Target: a maximum atomic spin moment of 2.2 μB within 0.1 μB, among 12 crystals that contain palladium. Each candidate is calculated in turn with PBEsol in SIESTA 5.4.2.

For each candidate, the density of states near the Fermi level from earlier calculations is as follows.

| candidate | DOS within 0.2 eV of the Fermi level (states/eV per atom) |
|---|---|
| Co3NiPdPt (Pmm2) | 1.180 |
| Co2Pd5Pt (Pm) | 1.059 |
| MnPd5 (Cmmm) | 1.122 |
| Mn3NiPdPt (Pmm2) | 0.506 |
| CoCuPd (P-3m1) | 0.930 |
| SrFePdGe2 (I-4m2) | 0.771 |
| MnFeNiPd (P4mm) | 0.700 |
| Co6NiPd (Pm) | 1.101 |
| Co2PdPt3Si3 (Amm2) | 0.717 |
| Co2Pd3Pt2Si (Pm) | 0.951 |
| Ni2Pd (P-3m1) | 1.670 |
| NiAuPd2 (P3m1) | 1.429 |

Earlier results for crystals that contain palladium show that a higher density of states near the Fermi level mostly goes with a smaller maximum atomic spin moment. This guides the choice among the candidates. The search starts with Mn3NiPdPt, whose maximum atomic spin moment comes out as 4.0 μB. Too high. Next is Co2Pd5Pt, whose density of states near the Fermi level is higher at 1.059 states/eV per atom, giving 2.0 μB. The last two results, joined by a straight line, reach the target at a density of states near the Fermi level of about 1.004 states/eV per atom. Of the remaining crystals, Co2Pd3Pt2Si with 0.951 states/eV per atom is closest. It gives 1.8 μB. The result for Co2Pd3Pt2Si goes the wrong way, showing that density of states near the Fermi level is not all that counts. The search continues. To bring the value up, SrFePdGe2 with a lower density of states near the Fermi level (0.771 states/eV per atom) is calculated next: 2.2 μB. The value falls inside the tolerance, so the search stops with this crystal.